Search for a target minimum direct gap among crystals with the rock-salt structure

Calculations with AM05 in Elk determine the minimum direct gap of 8 crystals with the rock-salt structure, one at a time, until one comes to 2.7 eV, within 0.1 eV. All calculations use crystal structures relaxed previously with PBEsol. For each candidate, the mean atomic mass is known in advance:

| candidate | mean atomic mass (u) |
|---|---|
| AlN | 20 |
| TlCl | 120 |
| CaSe | 60 |
| TlI | 166 |
| GeTe | 100 |
| LiH | 4 |
| SrSe | 83 |
| TlBr | 142 |

For crystals with the rock-salt structure, earlier results link the mean atomic mass to the minimum direct gap: where the mean atomic mass is higher, the minimum direct gap is mostly smaller. The choice of candidates follows this.

A first calculation for CaSe yields 2.9 eV. The result exceeds the target. SrSe, whose mean atomic mass is higher at 83 u, follows and gives 2.7 eV. The crystal matches the target of 2.7 eV. The search ends after two runs.